Crystals with the Heusler structure screened by minimum optical phonon frequency

Of 10 crystals with the Heusler structure, one with a minimum optical phonon frequency of 124.4 cm⁻¹, within 4.0 cm⁻¹, is sought. Each candidate is calculated in turn with r2SCAN in the unnamed plane-wave code.

Earlier calculations give the following values of volume per atom for the candidates.

```
candidate  volume per atom (Å³)
AlRu2W                    14.12
MnRh2Ge                   13.75
AlRu2Mo                   14.05
AlFeCo2                   11.32
CrCo2Ge                   11.50
MnAlFe2                   12.42
Ta2CdMo                   17.69
AlGaNi2                   11.80
ZnCd2Ag                   18.25
TaNb2W                    17.35
```

Among crystals with the Heusler structure, a larger volume per atom has mostly gone with a lower minimum optical phonon frequency in earlier results. The choice of candidate follows this trend.

First, MnRh2Ge. Result: 180.8 cm⁻¹.

Too high. Next candidate, larger in volume per atom: TaNb2W (17.35 Å³), with 142.3 cm⁻¹.

The result exceeds the target. Next: ZnCd2Ag, whose volume per atom is larger (18.25 Å³). Result: 93.3 cm⁻¹.

The linear estimate for the volume per atom is about 17.68 Å³, and of the remaining candidates Ta2CdMo comes nearest, with 17.69 Å³. It gives 116.7 cm⁻¹.

After four runs, the search ends without a match. The results and the search rule place the required volume per atom between 17.35 Å³ and 17.69 Å³, and none of the untried candidates falls in that range. The nearest value obtained is Ta2CdMo's, 116.7 cm⁻¹.